# Search over biaxial strain in the (111) plane for a set in-plane stress in BAs (zinc blende)

PBEsol calculations in Quantum ESPRESSO 7.5 are used to find the biaxial strain in the (111) plane that gives BAs (zinc blende) an in-plane stress of 5.179 GPa. A result within 0.600 GPa counts as a match. The choice of setting is limited to -1.6, -0.8, +0.8 and +1.6 %.

The search starts at -0.8 %. The result there is -3.072 GPa. So far the result is too low. Since more stretching needs more tensile stress, the search moves to +0.8 %. The value there is 2.867 GPa. A straight line through the last two runs reaches the target at about +1.42 %. The nearest available setting is +1.6 %. It gives 5.532 GPa. The search ends here, after three runs. The result is within the tolerance.